**Dependence of the density of TbN (rock salt) on strain along [111] under uniaxial stress**

This section locates, by PET-OMat-S calculations in UPET, the strain along [111] under uniaxial stress for which the density of TbN (rock salt) equals 9.598 g/cm³ within 0.009 g/cm³. Calculations are available only at -1.6, -0.8, 0, +0.8 and +1.6 %.

A first run at 0 % returns 9.510 g/cm³. The value so far is too low. Since stretching a crystal usually lowers its density, the next run used -0.8 %, which gave 9.554 g/cm³.

The linear estimate from the last two runs places the target near -1.60 %. We run at -1.6 %, the closest available setting, and obtain 9.598 g/cm³. With this, the search for 9.598 g/cm³ is complete after three runs.